Adjusting the strain along [0001] under uniaxial stress to set the minimum direct gap of Mg2Zn2CdO5 (R3m)

Using mBJ in VASP, we look for the strain along [0001] under uniaxial stress at which the minimum direct gap of Mg2Zn2CdO5 (R3m) equals 2.05 eV to within 0.01 eV. Before these calculations, the structures were relaxed with a different method, r2SCAN. Only the settings -3, -1.5, 0, +1.5 and +3 % can be computed, and the search is restricted to these values.

The search begins at 0 %, with a result of 1.98 eV. The value is below the target. With only one point we cannot tell the direction, so we try +1.5 % next and get 1.94 eV. Drawing a straight line through the last two results, we expect the target at about -2.6 %. The nearest setting we can use is -3 %, and it gives 2.05 eV. The result lies within the tolerance, which completes the search after three runs.